The aim is to find the thickness of a film with (100) faces for which MgAg2GeTe4 (I-42m) has a band gap of 0.51 eV, with a tolerance of 0.02 eV. Each run is a calculation with r2SCAN in the unnamed plane-wave code. Results can be looked up for the settings 6.3, 9.5, 12.7 and 15.8 Å, but not for any intermediate setting.

A first calculation at 15.8 Å yields 0.40 eV.

With the first run at the edge of the range and its value too low, there is just one direction left. We continue with 9.5 Å and obtain 0.52 eV. The target is reached at 9.5 Å, where the value is 0.52 eV. That took two runs altogether.